Minimum direct gap of GaInP2 (P3m1) as a function of pressure

This part of the data set records a search for the pressure that brings the minimum direct gap of GaInP2 (P3m1) to 0.556 eV, to within 0.004 eV, using calculations with LDA in FLEUR MaX-R8.1. The geometries come from an earlier relaxation with PBEsol and were kept as they were for the present calculations. Because runs are possible only at 0, 0.5, 1 and 1.5 GPa, any setting outside this list lies beyond what the data set can address.

The search begins at 0.5 GPa, where the result is 0.525 eV.

Being too low, this first value calls for a second run to find the direction. At 0 GPa the result is 0.495 eV.

Drawing a straight line through the two most recent results puts the target at about 1.02 GPa. The closest setting that can be used is 1 GPa, which gives 0.554 eV.

This is within the tolerance of the target, so the search ended here after three runs.